The aim is the pressure that brings the lattice parameter c of AlGaInP3 (Cm) to 5.6104 Å within 0.0050 Å. The calculations use PBE in VASP. Calculations are available only at 0, 1, 2 and 4 GPa.

Starting at 0 GPa, we obtain 5.6582 Å. It is known that pressure usually shortens the lattice parameters. As the result was too high, the search moved to 2 GPa and obtained 5.6094 Å. The result meets the target of 5.6104 Å within the tolerance, ending the search after two runs.